Using PET-OMAD-S in UPET 0.3.1, we look for the biaxial strain in the (001) plane that brings the mean nearest-neighbour distance of Pd2Pt2Si3Ge (Pm) to 2.442 Å, with a tolerance of 0.001 Å. The available settings are limited to -2, -1, 0, +1 and +2 %.

The first calculation is done at -2 %. It comes out at 2.433 Å. Our current value is too low, and stretching a crystal usually moves its atoms apart. The search therefore moves to 0 %, which gives 2.439 Å.

The last two runs, joined by a straight line, put the target at roughly +1.0 %. At +1 %, the closest setting to that, the result is 2.442 Å. The result is close enough to the target, so we are done after three runs.